### Finding the strain along [001] under uniaxial stress that gives BaZr2PbO6 (P4/mmm) a chosen uniaxial stress

At what strain along [001] under uniaxial stress does the uniaxial stress of BaZr2PbO6 (P4/mmm) come to 2.18 GPa, give or take 0.50 GPa? This search answers the question with PBEsol calculations run in Quantum ESPRESSO 7.5. Runs are available at -1.6, -0.8, +0.8 and +1.6 % and at no other settings.

Starting at +1.6 %, we get a result of 4.22 GPa. The value obtained so far is too high. Since more stretching needs more tensile stress, the next run uses −0.8 %, which gives −2.40 GPa. A straight line through the last two runs reaches the target at about +0.86 %. The nearest available setting is +0.8 %, which gives 2.20 GPa. With 2.20 GPa at +0.8 %, the target is met, and the search ends after three runs.